The biaxial strain in the (0001) plane is to be found at which ZnS (wurtzite) has a minimum direct gap of 2.087 eV, within 0.005 eV. Calculations are done with PBEsol+D3(BJ) in GPAW. Relaxation of the structures was done earlier, with r2SCAN, a different method. Runs can be performed at the following settings only: -1, 0, +1 and +2 %.

First, 0 % is tried, giving 2.072 eV.

This lies below the target. For a second point, the run at +2 % gives 1.965 eV.

The last change moved away from the target, so the other side is tried: at -1 %, 2.084 eV is obtained.

This is close enough to the target. The search was completed in three runs.